Among 8 crystals that contain barium, we look for a minimum direct gap of 5.68 eV within 0.05 eV, running DD-r2SCANH calculations in the unnamed plane-wave code for one candidate at a time. All structures have already been relaxed with r2SCAN, and we use them as they are.

The following table gives the known mean atomic mass for each candidate.

```json
[
  {"candidate": "Ba2SiGeO6", "structure": "Fm-3m", "mean atomic mass (u)": 47},
  {"candidate": "Ba3ZrSn2O9", "structure": "P-3m1", "mean atomic mass (u)": 59},
  {"candidate": "Ba2TiSnO6", "structure": "Fm-3m", "mean atomic mass (u)": 54},
  {"candidate": "Ba3HfSn2O9", "structure": "P-3m1", "mean atomic mass (u)": 65},
  {"candidate": "Ba2ZrTiO6", "structure": "Fm-3m", "mean atomic mass (u)": 51},
  {"candidate": "BaBiAsO6", "structure": "P312", "mean atomic mass (u)": 57},
  {"candidate": "Ba3TiSn2O9", "structure": "P-3m1", "mean atomic mass (u)": 56},
  {"candidate": "Ba2HfTiO6", "structure": "Fm-3m", "mean atomic mass (u)": 60}
]
```

Earlier results for crystals that contain barium show that those with a higher mean atomic mass mostly have a larger minimum direct gap, and this guides the choice.

The first candidate is BaBiAsO6, and its minimum direct gap comes out at 4.34 eV. We are below the target and move to a higher mean atomic mass: Ba3HfSn2O9, at 65 u, yields 5.71 eV. This is the crystal in question, and the search ends after two runs.